# Screening films with (110) faces by ionisation energy

We look for an ionisation energy of 9.71 eV, within 0.20 eV, among 16 films with (110) faces. One crystal is calculated at a time. The method is HSE06@PBE, and the program is GPAW. The structures used here come from an earlier relaxation with r2SCAN.

The table below lists the band gap of each candidate. These values come from earlier calculations.

```
candidate	crystal structure	film	band gap (eV)
CdSe(110)	zinc blende	6.5 Å	2.223
SnSiO4(110)	C222_1	15.3 Å	4.446
Cs2PtBr6(110)	Fm-3m	11.3 Å	2.389
K2SiF6(110)	Fm-3m	8.6 Å	8.884
BaSe(110)	rock salt	11.6 Å	2.363
Si3Ge(110)	Cmcm	19.0 Å, H-capped	1.305
CsKF2(110)	P4/mmm	11.4 Å	6.246
SnO2(110)	rutile	10.1 Å	2.236
Ba2YNbO6(110)	Fm-3m	12.0 Å	3.914
ZnSe(110)	zinc blende	12.0 Å	2.682
AgBr(110)	rock salt	14.0 Å	2.027
K2NaAlF6(110)	Fm-3m	5.7 Å	7.419
ZrSiO4(110)	I4_1/amd	7.0 Å	6.192
CdS(110)	zinc blende	12.4 Å	2.347
SnS2(110)	I-42d	13.6 Å	2.616
AlPO4(110)	C222_1	5.1 Å	7.702
```

Among films with (110) faces, a larger band gap usually goes with a higher ionisation energy. The search uses this to pick the next candidate. Candidate one is SnO2(110). Its calculated ionisation energy is 8.54 eV. The result is below the target. The next candidate should have a larger band gap. That is SnSiO4(110), at 4.446 eV, which gives 9.64 eV. This crystal reaches 9.71 eV within the tolerance. The search stops here.